## Finding a crystal with a chosen minimum direct gap among crystals of space group Pm that contain sulfur

The goal is to find which of 8 crystals of space group Pm that contain sulfur has a minimum direct gap of 0.637 eV, within 0.040 eV. The minimum direct gap is calculated with LDA in GPAW, one candidate at a time.

The table below shows the known mean atomic mass of each candidate.

```
candidate	mean atomic mass (u)
Cd8Se3S5	81
Zn5Hg3S8	74
Zn5CdHg2S8	69
WMoS4	68
Mg3Zn2Cd3S8	50
HfPtSe2S2	99
Mg3Cd4HgS8	61
Cd8Se7S	93
```

Earlier results for crystals of space group Pm that contain sulfur show a trend. Those with a higher mean atomic mass mostly have a smaller minimum direct gap. We use this to guide the choice. The first crystal to be calculated is Mg3Cd4HgS8. It gives 1.239 eV. This result is too high. So the next candidate should have a higher mean atomic mass. I chose Zn5Hg3S8, with a mean atomic mass of 74 u. It gives 0.709 eV. From the last two results, a straight line points to a mean atomic mass near 76 u. Among those left, Cd8Se3S5 has the closest value, 81 u. The calculation gives 0.652 eV. The target of 0.637 eV is met within the tolerance. The search over crystals took three runs.